## Locating the strain along [111] under uniaxial stress at which Si (diamond) attains a given mean nearest-neighbour distance

To establish the strain along [111] under uniaxial stress that gives Si (diamond) a mean nearest-neighbour distance of 2.3388 Å (tolerance 0.0009 Å), a series of PBEsol calculations was performed with ABINIT. Runs are available at -1, 0, +1 and +2 % and at no other settings.

We began at 0 %, which yielded 2.3518 Å.

The next setting, -1 %, was selected on physical grounds: the value so far was too high, and stretching a crystal usually moves its atoms apart. This run gave 2.3388 Å. The result is within the tolerance, and no further runs were needed. In total the search took two runs.